Which of the crystals of three elements meets the band gap target

This search goes through 10 crystals of three elements, one at a time, until one shows a band gap of 1.2 eV within 0.2 eV. Method: DD-RSH-CAM in VASP 6.6.1. The crystal structures had been relaxed with r2SCAN+D3(BJ) before these calculations. The table gives the mean atomic mass of each candidate, known in advance.

| candidate | mean atomic mass (u) |
|---|---|
| AlH2N (P3m1) | 11 |
| PtSn3S8 (P-3m1) | 67 |
| BiTeI (P3m1) | 154 |
| H4C8N (P-1) | 9 |
| AsTeI (P3m1) | 110 |
| GaH2N (P3m1) | 21 |
| Bi2Te2Se (R-3m) | 150 |
| PTeI (P3m1) | 95 |
| InH2N (P3m1) | 33 |
| CdH6C2 (P2_1/c) | 16 |

Among crystals of three elements, a higher mean atomic mass has mostly gone with a smaller band gap in earlier results, so that guides which candidate to try.

First candidate: InH2N, with a band gap of 3.9 eV. That is too high, so the next candidate should have a higher mean atomic mass: PTeI, with 95 u, which gives 1.1 eV. That matches the target of 1.2 eV within the tolerance. Search done after two runs.